## The biaxial strain in the (010) plane that gives AlGaO3 (C2/m) a chosen mean nearest-neighbour distance

For AlGaO3 (C2/m), the mean nearest-neighbour distance depends on biaxial strain in the (010) plane. The aim is a value of 1.8481 Å, within 0.0010 Å. The calculations are done with RPBE in SIESTA 5.4.2. The settings at which a calculation may be performed are restricted to 0, +1.2, +2.4 and +3.6 %.

The first run is at +3.6 %. It gives 1.8564 Å. So far the result was too high. It is known that stretching a crystal usually moves its atoms apart. That pointed to +1.2 % as the next setting. The run gave 1.8408 Å. Draw a straight line through the last two results. It meets the target near +2.3 %. The closest setting is +2.4 %, which gives 1.8484 Å. The target is 1.8481 Å, and this is within the tolerance. We stop here.